# Finding a target elastic constant C12 among crystals that contain barium

Our goal is an elastic constant C12 of 110.06 GPa, within 2.00 GPa, among 11 crystals that contain barium. We run SevenNet-0 in SevenNet on one candidate at a time. Earlier calculations give the volume per atom for each of the candidates, as listed below.

```
candidate            volume per atom (Å³)
Ba2HfNbO6 (P4/mmm)                   14.6
BaPbI2F2 (R-3m)                      33.6
BaAlBO3F2 (P-62c)                    12.7
Ba3Mg2CdB3O9F3 (R3)                  14.5
BaLaCu2O6 (P4/mmm)                   12.2
BaSr2Nb3O9 (P4/mmm)                  13.9
Ba2TaAlO6 (P4/mmm)                   13.2
Ba2Hf2SO5 (I4/mmm)                   16.4
BaZnNF (P4/nmm)                      16.8
BaLa2Cu2O6 (I4/mmm)                  14.4
BaHfFe2Si2 (P4mm)                    20.1
```

Earlier results for crystals that contain barium show that those with a larger volume per atom mostly have a lower elastic constant C12. We use this to guide the choice. First we calculate BaAlBO3F2 and get 68.82 GPa. That is too low, so we move to a crystal with a smaller volume per atom: BaLaCu2O6, at 12.2 Å³. It gives 109.77 GPa. Its value is close enough to 110.06 GPa, which makes it the crystal we wanted. The search took two runs.